Among 13 crystals that contain mercury, we look for an effective hole mass of 0.212 mₑ, allowing a tolerance of 0.040 mₑ. The effective hole mass is computed with r2SCAN+D3(BJ) in GPAW, one candidate at a time. As a starting point, the table below gives the band gap of each candidate, taken from earlier calculations.

```
candidate  structure  band gap (eV)
CdHgSeS         P3m1            0.3
HgSnSe2          R3m            0.4
Hg2ICl          I4mm            2.0
HgPbSe2          R3m            0.8
HgTe          P3_221            0.7
Ga2HgS4          I-4            2.1
HgCl          I4/mmm            2.6
HgI2        P4_2/nmc            1.6
HgO           P3_221            1.4
HgPbTe2          R3m            0.6
HgS             Pnma            1.8
Ga2HgSe4         I-4            1.5
HgS           P3_221            1.6
```

Among crystals that contain mercury, a larger band gap has mostly gone together with a larger effective hole mass in earlier results, and the choice of candidates is guided by this.

The search begins with HgCl. Its effective hole mass is 1.224 mₑ. Because this is too high, the search moves to HgPbSe2, a crystal with a smaller band gap of 0.8 eV. Its result is 1.077 mₑ. The value exceeds the target, so we turn to a smaller band gap and calculate HgSnSe2 (0.4 eV), which yields 0.308 mₑ. A linear estimate from the last two results places the target near a band gap of 0.4 eV. The closest remaining candidate is CdHgSeS (0.3 eV), which yields 0.130 mₑ. The search ends here without a match for the target of 0.212 mₑ. The results obtained so far, read alongside the guiding rule, indicate that the wanted crystal should have a band gap between 0.3 eV and 0.4 eV. No candidate that remains untried has a band gap in this interval. Of the crystals computed, CdHgSeS came closest, with a value of 0.130 mₑ.